# Search over biaxial strain in the (100) plane for a set strain normal to the plane of ZrCu (Cmcm)

Question: at which biaxial strain in the (100) plane does the strain normal to the plane of ZrCu (Cmcm) reach -3.58 %, within 0.40 %? Calculations with PBEsol in GPAW 26.7.0 are used to find out. The available settings are -3, -1.5, +1.5 and +3 %, and no others can be run.

Run 1, at -3 %, yields 4.46 %. Current value too high. As a crystal that is stretched in a plane usually gets thinner across it, +1.5 % is the setting to try now. It gives -1.70 %.

Drawing a straight line through the two latest results points to roughly +2.9 %. At +3 %, the nearest setting, the value is -3.57 %. Close enough to -3.58 %. Stopped after three runs.

Each run from the steps above appears here in sequence.

```
strain (%)  normal strain (%)
-3                       4.46
1.5                     -1.70
3                       -3.57
```